## Lattice parameter a of NaTaO3 (cubic perovskite) as a function of pressure

Problem: at which pressure does the lattice parameter a of NaTaO3 (cubic perovskite) reach 3.9323 Å, within 0.0050 Å? Calculations with MACE-MPA-0 in MACE 0.3.16 answer this. Runs can be carried out at 0, 4, 8 and 16 GPa and at no other setting.

At 0 GPa, the first run yields 3.9831 Å.

The value so far is too high. Since pressure usually shortens the lattice parameters, the next run uses 4 GPa. It gives 3.9561 Å.

Fitting a straight line to the last two runs gives roughly 7.5 GPa. The closest setting is 8 GPa, where the value is 3.9312 Å.

The deviation from the target 3.9323 Å is within the tolerance. The search ends here.